# Search over biaxial strain in the (0001) plane for a given mean nearest-neighbour distance of AlGaO3 (R32)

The question is which biaxial strain in the (0001) plane brings the mean nearest-neighbour distance of AlGaO3 (R32) to 1.9137 Å, with a tolerance of 0.0008 Å. It is answered with PBEsol calculations in VASP. No runs can be made at settings other than 0, +0.5, +1 and +1.5 %.

The first run, at +0.5 %, gives 1.9023 Å. The value so far is too low. Since stretching a crystal usually moves its atoms apart, the next setting is +1 %, which gives 1.9078 Å. The linear estimate from the last two runs is about +1.54 %. The closest setting that can be run is +1.5 %, and it gives 1.9133 Å. The value falls inside the tolerance, which ends the search.